Finding the pressure at which K3Bi (Fm-3m) reaches a given volume per atom

Here it is shown how the pressure can be found at which the volume per atom of K3Bi (Fm-3m) equals 36.59 Å³ to within 0.20 Å³. Each run is a calculation with PBEsol in VASP. The choice of settings is limited, since a run can be set up only at 0, 0.5, 1 and 1.5 GPa.

A value of 39.07 Å³ is found in the first run, which is made at 0 GPa. So far the result is too high. It is known that pressure lowers the volume per atom. Accordingly, 0.5 GPa is tried next, and 37.71 Å³ is obtained. If a straight line is drawn through the last two results, the target is reached at about 0.91 GPa. The run is made at the nearest available setting, 1 GPa, and gives 36.55 Å³. This is within the tolerance, so the search is complete.